Screening crystals of space group R3m that contain tellurium by band gap

Here the goal is a band gap of 0.262 eV, to within 0.040 eV, among 11 crystals of space group R3m that contain tellurium. I did the calculations one by one with PW91 in SIESTA 5.4.2.

Here is the volume per atom for each candidate, taken from earlier calculations:

```
candidate    volume per atom (Å³)
ZnCdTe2                    33.468
Ba4GeTe4Se                 38.875
MgHg4Te2Se3                32.487
Zn3Cd2TeS4                 24.436
ZnHgTeSe                   29.363
Sr4GeTe4Se                 34.413
MgCdTe2                    35.578
MgCd4Te2Se3                31.838
HgCdTe2                    36.491
Mg3Cd2TeS4                 26.451
AuBiTeSe                   27.023
```

In earlier results for crystals of space group R3m that contain tellurium, the ones with a larger volume per atom mostly had a larger band gap, which is what I used here.

I started with AuBiTeSe, which gives 0.000 eV. That is too low. The next candidate has a larger volume per atom. It is MgCd4Te2Se3, at 31.838 Å³, and it gives 0.358 eV. A linear estimate from the last two results gives a volume per atom of roughly 30.547 Å³, so I went with ZnHgTeSe (29.363 Å³), the closest left, and got 0.000 eV. So the search ends without a result this time. Given what I've computed and the rule I followed, a volume per atom between 29.363 Å³ and 31.838 Å³ is what I'd need, but there's no untried candidate left in that range. The value that came closest was that of MgCd4Te2Se3, 0.358 eV, and that was after three runs.